**Finding a crystal with a target effective electron mass among crystals that contain zirconium**

Among 13 crystals that contain zirconium, which has an effective electron mass of 0.36 mₑ, within 0.03 mₑ? To find out, we calculated the effective electron mass of one candidate at a time with PBEsol in CP2K. The crystal structures used here had been relaxed beforehand with PBE. For each candidate, the band gap is already known from earlier calculations, as listed below.

```
candidate	structure	band gap (eV)
SrZr2PbO6	Cm	3.453
Zr2TiSiO8	Cmmm	1.517
Ba3ZrSnPbO9	Amm2	0.723
ZrHfSiGeO8	Pm	3.677
Zr5SnN8	R-3m	1.074
SrCaZr2O6	P4/mmm	3.268
Ba4ZrHfSn2O12	I4/mmm	1.868
ZrHfSn2Pb4O12	Amm2	1.882
PbZrO3	I4/mcm	2.019
Zr2Sn3O10	Cmmm	2.018
ZrTiPb2O6	P4/mmm	2.135
ZrHf3O8	Amm2	4.340
ZrSiGeO6	P2	4.393
```

Among crystals that contain zirconium, a larger band gap mostly goes with a larger effective electron mass, according to earlier results. This guides which candidate to try next.

The first candidate is Zr2TiSiO8, whose effective electron mass comes out as 1.40 mₑ. The value lies above the target. A crystal with a smaller band gap is therefore next: Ba3ZrSnPbO9, whose band gap is 0.723 eV. It gives 0.23 mₑ. The linear estimate based on the last two results is a band gap of about 0.811 eV. We therefore calculated Zr5SnN8, whose band gap of 1.074 eV is the closest among those left, and obtained 0.38 mₑ. This crystal is the one we were looking for, and the search ends here.